Finding a crystal with a chosen Debye temperature among crystals that contain aluminium

Which of 11 crystals that contain aluminium has a Debye temperature of 509.47 K, within 10.00 K? To answer this, the Debye temperature is calculated for one candidate at a time with PBEsol in the unnamed plane-wave code.

Values of the mean nearest-neighbour distance for all candidates, obtained in earlier calculations, are collected in the table below.

<table>
<tr><th>candidate</th><th>structure</th><th>mean nearest-neighbour distance (Å)</th></tr>
<tr><td>AlAgSiTeSe3</td><td>P1</td><td>2.3960</td></tr>
<tr><td>Al3GaIn2P6</td><td>Cm</td><td>2.3847</td></tr>
<tr><td>Al5SbAsP3</td><td>R3m</td><td>2.4102</td></tr>
<tr><td>AlCuAg</td><td>half-Heusler</td><td>2.5249</td></tr>
<tr><td>Al4GaIr5</td><td>P4/mmm</td><td>2.5918</td></tr>
<tr><td>Al2PtW</td><td>P4/mmm</td><td>2.6600</td></tr>
<tr><td>BaAl3Cu</td><td>I4mm</td><td>2.7091</td></tr>
<tr><td>Al2Ga2InN5</td><td>Imm2</td><td>1.9464</td></tr>
<tr><td>AlGa2In3As6</td><td>P31m</td><td>2.5013</td></tr>
<tr><td>NbAlWC</td><td>P6_3mc</td><td>2.2890</td></tr>
<tr><td>Nb3Al2W3</td><td>R32</td><td>2.5927</td></tr>
</table>

The choice is guided by earlier results for crystals that contain aluminium: within that group, those with a larger mean nearest-neighbour distance mostly show a lower Debye temperature. The search starts with Al2PtW, which gives 360.86 K. The value is too low. A crystal with a smaller mean nearest-neighbour distance is taken next, Al5SbAsP3 (2.4102 Å), and gives 417.54 K. The last two results, taken on a straight line, point to a mean nearest-neighbour distance of about 2.0050 Å. Of those still untried, Al2Ga2InN5 (1.9464 Å) lies closest, and it gives 610.57 K. This is too high, so the next candidate has a larger mean nearest-neighbour distance: NbAlWC, with 2.2890 Å. It gives 511.23 K. The crystal sought has therefore been found, after four runs.